### Which of the crystals that contain nitrogen reaches the wanted mean nearest-neighbour distance

Which of 12 crystals that contain nitrogen has a mean nearest-neighbour distance of 1.553 Å, within 0.010 Å? The candidates were calculated one at a time with PBEsol in Quantum ESPRESSO to answer this. Known values of the mean atomic mass for all candidates are collected in the following table.

| candidate | structure | mean atomic mass (u) |
|---|---|---|
| Hf3CN2 | P-3m1 | 96 |
| Ba3GaN3 | P6_3/m | 75 |
| YSc2GaN4 | R-3m | 38 |
| MgGa2GeN4 | Pmm2 | 37 |
| Sc3Ga2N5 | Immm | 34 |
| ZrHfN2 | R-3m | 74 |
| NaN3 | P4/mmm | 16 |
| TiCdN2 | R-3m | 47 |
| YSc4AlN6 | Pm | 32 |
| Zr2TiN2O | I4/mmm | 46 |
| Au4NF | I-4m2 | 137 |
| AlGa2As2N | I-4m2 | 55 |

Earlier results for crystals that contain nitrogen show that those with a higher mean atomic mass mostly have a larger mean nearest-neighbour distance, and this guided the choice of candidates.

The first candidate is YSc2GaN4, whose mean nearest-neighbour distance comes out as 2.237 Å. The value is too high, which points to a crystal with a lower mean atomic mass, and NaN3, whose mean atomic mass is 16 u, yields 1.556 Å. That matches 1.553 Å within the tolerance, so this crystal is the one being looked for.